The task is to find which of 8 crystals of space group P2_1/m has a band gap of 1.0 eV, within 0.2 eV. We calculate the band gap for one candidate at a time with r2SCAN in VASP. We did not relax the structures with the same method. They had already been relaxed with PBEsol.

Before starting, here is the mean atomic mass of every candidate, taken as known.

```
candidate   mean atomic mass (u)
K2SiSnCO7                     29
Na2SiSnCO7                    26
InBi                         162
MgCd3S4                       61
NbW                          138
Li2SiSnCO7                    24
Co2NiPd                       71
ZrHfO4                        56
```

The choice is guided by what earlier results show for crystals of space group P2_1/m: where the mean atomic mass is higher, the band gap is mostly smaller.

1. Our first candidate, NbW, gives a band gap of 0.0 eV.
2. The value is below the target, so we go to a lower mean atomic mass. Co2NiPd, with 71 u, gives 0.0 eV.
3. That is too low, so we move to a crystal with a lower mean atomic mass: ZrHfO4, at 56 u. It gives 4.8 eV.
4. Drawing a straight line through the last two points, we expect the target near a mean atomic mass of 68 u. We pick MgCd3S4 (61 u), the nearest remaining, and get 1.1 eV.

This is the one we were looking for, found after four runs.